The target is a minimum direct gap of 1.3 eV, with a tolerance of 0.1 eV. The candidates are 11 crystals that contain tin. The minimum direct gap comes from r2SCAN calculations in VASP, one crystal at a time.

Below is the volume per atom for every candidate. These values were calculated earlier.

```
candidate  structure  volume per atom (Å³)
CsSnBrCl2     P4/mmm                  36.3
SnAsPS6           R3                  20.7
Zr2SnPbO6       Pmm2                  14.5
Sc2ZnSnN4         Pm                  14.0
Na2SnAs2        Ibam                  28.1
NbSn2BiO6       Amm2                  16.6
TiSnS4         P-4m2                  21.8
SrSnO2           R3m                  18.7
NaSn2BiO6       P4mm                  13.5
SnPbTeS          R3m                  29.4
SnPb3Te4      P4/mmm                  34.3
```

Earlier results for crystals that contain tin show that a larger volume per atom mostly goes with a smaller minimum direct gap. This guides the choice of candidates.

NaSn2BiO6 is calculated first. It gives 2.7 eV. Above the target. The search turns to Na2SnAs2, whose volume per atom is 28.1 Å³, a larger value. Its result is 1.3 eV. The crystal meets the target. No further candidates are needed.